### Target volume per atom of SiGe3 (Pmn2_1) and the corresponding strain along [001] under uniaxial stress

Calculations with Tersoff in LAMMPS were used to find the strain along [001] under uniaxial stress at which SiGe3 (Pmn2_1) attains a volume per atom of 22.140 Å³, within 0.010 Å³. Results can be obtained at -0.75, 0, +0.75 and +1.5 %, and at no other settings.

The search was begun at 0 %, where 21.938 Å³ was obtained. Because stretching a crystal usually gives it more volume, a value that is too low indicates on which side the next setting should lie. Accordingly, +0.75 % was tried, with a result of 22.033 Å³. By a linear estimate, the target is reached at about +1.59 %. The run at the nearest setting, +1.5 %, yielded 22.134 Å³. The target of 22.140 Å³ was thus met within the tolerance, and no further runs were made.